# Screening crystals that contain scandium for a target shear modulus

To find a shear modulus of 120.96 GPa, within 4.00 GPa, among 12 crystals that contain scandium, we calculate the shear modulus of single candidates in turn, with PET-OMAD-S in UPET.

Earlier calculations have already provided the volume per atom for all candidates. They are collected in the following table.

\begin{tabular}{lr}
\hline
candidate & volume per atom (Å³) \\
\hline
YSc3Al3N7 (R3m) & 10.347 \\
ScNi2 (cubic Laves) & 13.169 \\
YScCu2 (P4/mmm) & 18.317 \\
YSc2InN4 (I4/mmm) & 12.359 \\
Sc3PbC (Pm-3m) & 18.289 \\
Sc5Ga2N7 (C2/m) & 10.672 \\
Sc6SnB2Sb (P4/mmm) & 19.369 \\
ScZn (CsCl type) & 17.967 \\
Sc3Rh2Ru (P-3m1) & 16.001 \\
YScInN3 (Cmcm) & 12.738 \\
Y2ScInN4 (P4mm) & 13.151 \\
ScSi (Cmcm) & 17.621 \\
\hline
\end{tabular}

A useful guide comes from earlier results for crystals that contain scandium. Those with a larger volume per atom mostly have a lower shear modulus, so we pick candidates with this in mind.

First we calculate Sc3Rh2Ru and find 64.74 GPa.

Since we are below the target, we choose a crystal with a smaller volume per atom. Sc5Ga2N7, at 10.672 Å³, gives 130.81 GPa.

By a straight-line estimate, we want a volume per atom of about 11.466 Å³. The remaining candidate closest to this is YSc2InN4, at 12.359 Å³, and it gives 116.65 GPa.

The search stops here without finding the crystal. The rule we followed, together with what we have computed, points to a volume per atom between 10.672 Å³ and 12.359 Å³, but no candidate left to try has a value there. Of the crystals examined, YSc2InN4 came nearest, with 116.65 GPa.